Using PET-OMat-S in UPET, the volume per atom of MgAg3 (Cu3Au type) is calculated at several values of the biaxial strain in the (001) plane until it comes to 17.71 Å³, within 0.01 Å³. Only the following settings can be run: -2.4, -1.6, -0.8 and 0 %.

At 0 % the result is 17.95 Å³. The value so far is too high. Since stretching a crystal usually gives it more volume, the next setting should lie on the side that corrects this, so the next run uses -1.6 %. It gives 17.77 Å³. Drawing a straight line through the last two points puts the target near -2.13 %. We run at -2.4 %, the closest setting, and get 17.71 Å³. Since this lies within the tolerance, the setting is accepted and the search ends.